We want the thickness of a film with (10-10) faces that brings the electron affinity of LiBr (wurtzite) to 1.87 eV, with a tolerance of 0.02 eV. To find it, we run calculations with PBEsol in GPAW 26.7.0 at several settings. For this exercise, a calculation can be done at 3.6, 7.2, 10.7 and 14.3 Å, but not in between or beyond these values.

We start at 10.7 Å. The result is 2.22 eV. That is too high. From one run we cannot tell which way to go, so we try 14.3 Å next. It gives 2.26 eV. The direction was wrong, so the next setting is 3.6 Å, on the other side. The result is 1.88 eV. This is within the tolerance, so the search ends here.